### Selecting among crystals that contain copper by their elastic constant C13

This page records a search among 9 crystals that contain copper for an elastic constant C13 of 103.7 GPa (tolerance 2.0 GPa). Each candidate was calculated individually with PET-OMat-S+D3(BJ) as implemented in UPET.

Values of the volume per atom from earlier calculations are available for all candidates and are shown in the table.

| candidate | structure | volume per atom (Å³) |
|---|---|---|
| LuCuAsI | P3m1 | 26.2 |
| K2CuCl4 | P4/mmm | 28.4 |
| Al2CuAgTe4 | I-42m | 28.4 |
| Cu2HgGeTe4 | I-42m | 28.2 |
| ZnCu2GeSe4 | I-4 | 21.6 |
| Cu2SiPbSe4 | I-4 | 24.2 |
| Al3CuP2Se2 | P-4m2 | 20.7 |
| GaInCu2O4 | R-3m | 12.5 |
| K3Cr2CuO8 | P-3m1 | 14.6 |

The selection is guided by earlier results for crystals that contain copper: in these, a larger volume per atom mostly goes with a lower elastic constant C13. A first calculation on K3Cr2CuO8 yields 18.6 GPa. The next candidate is GaInCu2O4, selected for its smaller volume per atom of 12.5 Å³, since the previous value was too low. Its result is 102.7 GPa. The result falls within the tolerance, so this crystal is the one that was looked for, and the search ends after two runs.